# Crystals that contain indium: a search on minimum direct gap

Target: a minimum direct gap of 2.837 eV, within 0.050 eV. The candidates are 11 crystals that contain indium. We run HSE03 calculations in the unnamed code, one crystal after another. The geometries come from an earlier relaxation with r2SCAN. The table below gives the known mean atomic mass of each candidate.

| candidate | structure | mean atomic mass (u) |
|---|---|---|
| MgHfIn2O6 | P-3m1 | 52.8 |
| Sc3In2N5 | Immm | 43.5 |
| AlGaIn4N6 | Cm | 53.3 |
| YScInN3 | I4mm | 48.5 |
| AlGa2In3N6 | Cm | 49.6 |
| Zn3GaInO6 | R3m | 43.3 |
| ScZn3InO6 | R3m | 41.1 |
| Zn3AlInO6 | R3m | 39.4 |
| Sc2GaInO6 | R3 | 37.0 |
| AlGa3InP5 | R3m | 50.6 |
| AlGa2In3P6 | Cm | 58.1 |

Earlier results for crystals that contain indium show a trend. Those with a higher mean atomic mass mostly have a smaller minimum direct gap. We use this to guide the choice. The first candidate is MgHfIn2O6. Its minimum direct gap comes out as 2.663 eV. Too low. We move to a lower mean atomic mass and try AlGa3InP5 (50.6 u). The result is 1.895 eV. The result for AlGa3InP5 moved away from the target, against the rule of thumb. So the mean atomic mass is not all that matters. Since the value is too low, we look for a lower mean atomic mass. Sc3In2N5 has 43.5 u. It gives 1.971 eV. The result is below the target. The next candidate should have a lower mean atomic mass. We take Sc2GaInO6, whose mean atomic mass is 37.0 u, and get 4.708 eV. A straight line through the last two points hits the target near a mean atomic mass of 41.4 u. The best remaining match is ScZn3InO6, at 41.1 u. Its result is 2.815 eV. ScZn3InO6 meets the target with 2.815 eV. The search took five runs.